Among 10 crystals of three elements, I looked for one with a longitudinal speed of sound of 5.81 km/s, give or take 0.20 km/s. Each candidate was calculated separately with AM05 in SIESTA 5.4.2.

From earlier calculations we already know the mean nearest-neighbour distance of every candidate:

| candidate | mean nearest-neighbour distance (Å) |
|---|---|
| MgSn2Bi2 (R-3m) | 3.070 |
| Sn5Te4S (I4/mmm) | 3.043 |
| BaCu2S2 (I4/mmm) | 2.551 |
| ZrSF2 (P4/mmm) | 2.175 |
| CaClF (P4/nmm) | 2.553 |
| TiSiO4 (Cmmm) | 1.831 |
| GaCu6Sb (Pmm2) | 2.565 |
| Ba3GeO (Pm-3m) | 2.897 |
| TiSiO4 (I-4m2) | 1.803 |
| TiSF2 (P4/mmm) | 2.040 |

Earlier results for crystals of three elements show that a larger mean nearest-neighbour distance mostly goes with a lower longitudinal speed of sound, so that's a useful guide for picking the next candidate. I started with TiSiO4 (I-4m2), which gives 9.31 km/s. Too high. Moving to a larger mean nearest-neighbour distance, the next candidate is BaCu2S2 (2.551 Å), which gives 4.62 km/s. Too low. Moving to a smaller mean nearest-neighbour distance, the next candidate is ZrSF2 (2.175 Å), which gives 6.71 km/s. After three runs, I have to report that the search came up empty. The results and the search rule both point to a mean nearest-neighbour distance somewhere between 2.175 Å and 2.551 Å, and there's no untried candidate in that interval. ZrSF2's value of 6.71 km/s was the nearest we got.